This section searches 12 films with (10-10) faces that contain sulfur for a minimum direct gap of 0.869 eV, with a tolerance of 0.040 eV. We compute the minimum direct gap of one candidate after another with PBEsol in the unnamed plane-wave code. The following table gives, for every candidate, the mean nearest-neighbour distance known from earlier calculations.

| candidate | crystal structure | film | mean nearest-neighbour distance (Å) |
|---|---|---|---|
| Si5S2O8(10-10) | – | 7 Å, S at the surface | 1.7001 |
| Al2S3(10-10) | R-3c | 3.5 Å | 2.2809 |
| K2HfSb2S6(10-10) | P-3 | 5.9 Å | 2.6096 |
| Mg2SnS3(10-10) | P-3m1 | 13.1 Å | 2.4996 |
| CdS(10-10) | wurtzite | 10.7 Å | 2.4667 |
| MgCd5SeS5(10-10) | P31m | 18.6 Å | 2.4831 |
| Zn2CdHg3Se3S3(10-10) | P31m | 6.2 Å | 2.3824 |
| In2S3(10-10) | R-3c | 5.7 Å | 2.4224 |
| PbSnS2(10-10) | R-3m | 4.8 Å | 2.6116 |
| Pb2SeS(10-10) | R-3m | 3.7 Å | 2.6954 |
| Sn3Te2S(10-10) | P-3m1 | 7.5 Å | 2.7999 |
| ZnHgS2(10-10) | P6_3mc | 6.8 Å | 2.3117 |

The choice of the next candidate follows a trend seen in earlier results for films with (10-10) faces that contain sulfur: a larger mean nearest-neighbour distance mostly comes with a smaller minimum direct gap.

We begin with Sn3Te2S(10-10), which gives 0.606 eV. We are below the target and move to PbSnS2(10-10), whose mean nearest-neighbour distance of 2.6116 Å is smaller. This gives 0.889 eV. With this crystal the search reaches its goal. It takes two runs in all.